### Finding the pressure that gives Ba2TiSnO6 (Fm-3m) a target mean nearest-neighbour distance

This search looks for the pressure that brings the mean nearest-neighbour distance of Ba2TiSnO6 (Fm-3m) to 2.1579 Å within 0.0020 Å, using VASP 6.6.1 with PBEsol. The settings available for a run are 0, 2, 4, 6 and 8 GPa, and nothing in between.

Running at 6 GPa first, we obtain 2.1418 Å. The result so far is too low. Since pressure usually brings the atoms closer together, the next run moves to 4 GPa, which gives 2.1493 Å. A linear estimate from the last two runs suggests 1.7 GPa. The nearest setting on offer is 2 GPa, and it gives 2.1573 Å. This meets the target within the tolerance. The search took three runs in total.